# Matching a wanted band gap among crystals that contain caesium

Which of 10 crystals that contain caesium has a band gap of 5.53 eV, within 0.10 eV? We calculate the band gap of one candidate at a time with LDA in GPAW. All calculations start from crystal structures that PBEsol has already relaxed.

For each candidate, the table lists the mean atomic mass, which is known beforehand.

\begin{tabular}{lr}
\hline
candidate & mean atomic mass (u) \\
\hline
Cs2YAsSe (P-6m2) & 101.7 \\
CsRbW4N12 (F-43m) & 62.3 \\
Cs2LiBiBr6 (P4/mmm) & 96.1 \\
CsKInAgCl6 (F-43m) & 60.7 \\
CsClO4 (P4\_2/nmc) & 38.7 \\
Cs2CdSe2O6 (R-3m) & 57.5 \\
Cs2Mg2I3Br3 (Pm) & 93.5 \\
CsAg2I3 (Cmcm) & 121.6 \\
CsCdP3O6 (R3) & 39.5 \\
CsRbW4S12 (F-43m) & 74.4 \\
\hline
\end{tabular}

Earlier results for crystals that contain caesium show that those with a higher mean atomic mass mostly have a smaller band gap. This trend guides the choice of candidates.

Cs2YAsSe goes first, with a band gap of 0.00 eV.

The result falls short. The next candidate, CsClO4, has a lower mean atomic mass of 38.7 u and yields 5.53 eV.

CsClO4 gives 5.53 eV, close enough to 5.53 eV, so we stop here.